The aim was to identify, among 11 crystals that contain silicon, a crystal whose density equals 4.03 g/cm³ to within 0.20 g/cm³. Calculations at the LDA level were run with VASP for one candidate at a time.

Known values of the mean atomic mass for the candidates are listed as follows.

\begin{tabular}{lrr}
\hline
candidate & structure & mean atomic mass (u) \\
\hline
RuSi & CsCl type & 64.58 \\
Hf3Si2 & P4/mbm & 118.33 \\
SiB2 & P6\_3/mmc & 16.57 \\
Si3Ge5 & Cmm2 & 55.93 \\
SiGe & P4\_122 & 50.36 \\
LaRuSi3 & I4mm & 64.85 \\
LaSi2 & I4\_1/amd & 65.03 \\
MgSi & P4/mmm & 26.20 \\
Si3N4 & I-43d & 20.04 \\
TiSi2 & Cmcm & 34.68 \\
SiO2 & I-42d & 20.03 \\
\hline
\end{tabular}

The selection is guided by earlier results for crystals that contain silicon, in which a higher mean atomic mass mostly went with a higher density.

1. The calculations began with SiB2, whose density came out as 3.05 g/cm³.
2. A result below the target was obtained, so MgSi was selected, having a higher mean atomic mass of 26.20 u. The calculation gave 2.66 g/cm³.
3. Against expectation, the value for MgSi lies further from the target. Evidently the mean atomic mass does not determine the outcome alone. The search was continued. A result below the target was obtained, so TiSi2 was selected, having a higher mean atomic mass of 34.68 u. The calculation gave 4.23 g/cm³.

The target of 4.03 g/cm³ is thus met within the tolerance, and the search is concluded after three runs.